Task: find the strain along [0001] under uniaxial stress at which the volume per atom of ZnCd4TeSe4 (R3m) reaches 29.023 Å³, within 0.020 Å³. Calculations use MACE-MPA-0+D3(BJ) in MACE. We can run at -2, -1, 0, +1 and +2 % and at no other setting.

First run, at 0 %: 28.803 Å³. The value so far is too low. Since stretching a crystal usually gives it more volume, the next setting is +2 %. It gives 29.014 Å³. The run at +2 % gives 29.014 Å³. This is within tolerance. Done in two runs.